### Finding the biaxial strain in the (001) plane that gives Sr2MgWO6 (I4/m) the wanted minimum direct gap

For Sr2MgWO6 (I4/m), the minimum direct gap is to be brought to 5.179 eV, within 0.010 eV, by varying the biaxial strain in the (001) plane. Calculations with PBE0 in the unnamed plane-wave code supply the values. Prior to the calculations, each structure was relaxed using PBE. No setting other than -3, -2, -1 and 0 % is available for a run.

A first calculation at −3 % yields 5.338 eV. A value too high at the extreme setting leaves settings on one side only. Of these, −2 % comes next. Its result is 5.249 eV. A linear estimate from the last two results puts the target near −1.2 %. The closest setting available, −1 %, gives 5.179 eV. The target was 5.179 eV. This result is within the tolerance, so no further run is needed.